Which of 14 crystals of space group R3m that contain oxygen has a minimum direct gap of 2.715 eV, within 0.050 eV? Candidates are calculated one by one with PBEsol in GPAW. These calculations used structures already relaxed with PBE.

The mean atomic mass is already known for every candidate:

| candidate | mean atomic mass (u) |
|---|---|
| AlGaO3 | 28.9 |
| Al2O3 | 20.4 |
| BaSnO2 | 72.0 |
| BaSrTi2O6 | 41.7 |
| CsLiNb2O6 | 42.2 |
| Zr3Ti2Pb5O15 | 65.8 |
| SrTiO3 | 36.7 |
| ZrTiPb2O6 | 64.9 |
| LuAlO3 | 50.0 |
| MgTiO3 | 24.0 |
| PbTiO3 | 60.6 |
| SrZrHfSnO6 | 57.2 |
| BaTiO3 | 46.6 |
| CaBi2O4 | 74.6 |

Among crystals of space group R3m that contain oxygen, those with a higher mean atomic mass mostly have a smaller minimum direct gap, according to earlier results. The choice follows that.

To begin, BaSnO2 was calculated. It gives 2.319 eV. Below target, so SrZrHfSnO6 is chosen for its lower mean atomic mass of 57.2 u. It yields 3.349 eV. Linear estimate from the last two results: a mean atomic mass near 66.3 u. Of the remaining candidates, Zr3Ti2Pb5O15, at 65.8 u, comes nearest. Result: 2.618 eV. The last two points suggest, on a straight line, a mean atomic mass of about 64.7 u. With 64.9 u, ZrTiPb2O6 is the closest remaining choice, giving 2.731 eV. The search ends here, after four runs. This crystal is the one sought.